Which of these 12 crystals that contain manganese has a density of states near the Fermi level of 0.37 states/eV per atom, within 0.03 states/eV per atom? We find out by calculating density of states near the Fermi level for one candidate after another with PBEsol in GPAW 26.7.0.

Here is the volume per atom of each candidate, from earlier calculations:

\begin{tabular}{lr}
\hline
candidate & volume per atom (Å³) \\
\hline
MnFeCo2 (P4/mmm) & 11.2 \\
Mn2Cu3 (I4/mmm) & 12.4 \\
MnZnTe2 (R-3m) & 21.9 \\
MnFe4Co3 (Pm) & 11.1 \\
Mn3Ga (Pm-3n) & 11.2 \\
MnHg2Ge2 (Fmmm) & 19.3 \\
MnCo2Pb (Heusler) & 13.6 \\
MnW2Si (Heusler) & 13.6 \\
MnFeNiPt (Pmmm) & 12.1 \\
Mn2AsP (Pmc2\_1) & 12.7 \\
Mn3SnC (Pm-3m) & 11.4 \\
MnNiRhSn (F-43m) & 14.3 \\
\hline
\end{tabular}

For crystals that contain manganese, a larger volume per atom has mostly gone with a lower density of states near the Fermi level in earlier results, so that's a useful guide here. We start with MnFeCo2, and its density of states near the Fermi level comes out at 0.54 states/eV per atom. The value being too high, the search turns to Mn2AsP, which has a larger volume per atom (12.7 Å³). Its calculated value is 0.52 states/eV per atom. Too high. Next is MnNiRhSn, whose volume per atom is larger at 14.3 Å³, and it gives 0.74 states/eV per atom. So MnNiRhSn took us further from the target, even though volume per atom said otherwise. Volume per atom is only a rough guide, and the search continues. Since the result is above the target, we pick MnHg2Ge2 with its larger volume per atom of 19.3 Å³. That gives 0.39 states/eV per atom. So this is the crystal we were looking for.